Problem: which of 14 crystals that contain sulfur has a density of 3.629 g/cm³, to within 0.200 g/cm³? We calculate the density with vdW-DF-C09 in SIESTA, one candidate at a time. The table lists the mean atomic mass of the candidates, which is known in advance.

| candidate | structure | mean atomic mass (u) |
|---|---|---|
| Mg2TeS | P3m1 | 52 |
| TaSO | Cmmm | 76 |
| Cd2SeS | P3m1 | 84 |
| LuVS4 | I4_1/amd | 59 |
| WSnS4 | P-6m2 | 72 |
| HgSnS2 | P4/mmm | 96 |
| WMo3S8 | Pmm2 | 61 |
| MgZnSeS | P3m1 | 50 |
| Hf3PtSe5S3 | P3m1 | 102 |
| W2S5O | I4/mmm | 68 |
| Sb2S3 | C2/m | 68 |
| GaSb3Te2Se3S | Cm | 96 |
| TiReMo2S8 | Imm2 | 57 |
| SrS | rock salt | 60 |

Earlier results for crystals that contain sulfur show that those with a higher mean atomic mass mostly have a higher density. We use this to decide which candidate to try next.

The first candidate is WSnS4, and its density comes out as 6.132 g/cm³.

That is too high, so the next candidate has a lower mean atomic mass: MgZnSeS, with 50 u. It gives 3.688 g/cm³.

We have found the crystal we were looking for, after two runs.